**Matching a target effective hole mass among single layers**

Target: an effective hole mass of 0.554 mₑ, within 0.100 mₑ. Candidates: 9 single layers. Method: PBEsol in VASP, one calculation per candidate. Each candidate's band gap is available from earlier work, summarised here:

```json
[
  {"candidate": "Pb4TeSeS2", "band gap (eV)": 1.10},
  {"candidate": "W3MoO8", "band gap (eV)": 1.28},
  {"candidate": "LaTe2I2", "band gap (eV)": 1.14},
  {"candidate": "W2MoTeSe2S3", "band gap (eV)": 1.61},
  {"candidate": "ZnPbCl6", "band gap (eV)": 1.78},
  {"candidate": "AlGaAu2Te2Se2", "band gap (eV)": 0.40},
  {"candidate": "In2Sb2Te2SeS3", "band gap (eV)": 0.91},
  {"candidate": "Ga3As3H2", "band gap (eV)": 0.73},
  {"candidate": "GeSn2Se4S2", "band gap (eV)": 0.49}
]
```

Earlier results for single layers show that those with a larger band gap mostly have a larger effective hole mass, which helps guide the choice. We start with ZnPbCl6. Its effective hole mass comes out at 3.819 mₑ. Too high, so the next pick has a smaller band gap. That is Ga3As3H2, at 0.73 eV, and it comes out at 0.134 mₑ. Using a linear estimate, a band gap of about 0.85 eV should hit the target. The best match left is In2Sb2Te2SeS3, with 0.91 eV, and its result is 0.505 mₑ. This is the crystal we were looking for, found after three runs.